The pressure is sought at which Sr2TiO4 (I4/mmm) has a density of 5.209 g/cm³ (tolerance 0.010 g/cm³). Runs are done with rigid-ion Morse in LAMMPS. The search is confined to 0, 2, 4 and 8 GPa, since runs are possible at these settings only.

A first run at 0 GPa gives a value of 4.921 g/cm³.
The result so far is too low, and pressure raises the density. On that basis the search continues with 2 GPa, which returns 5.002 g/cm³.
A straight line through the two latest points meets the target near 7.1 GPa, so 8 GPa is chosen. Result: 5.215 g/cm³.
This is within tolerance of the target, and the search ends.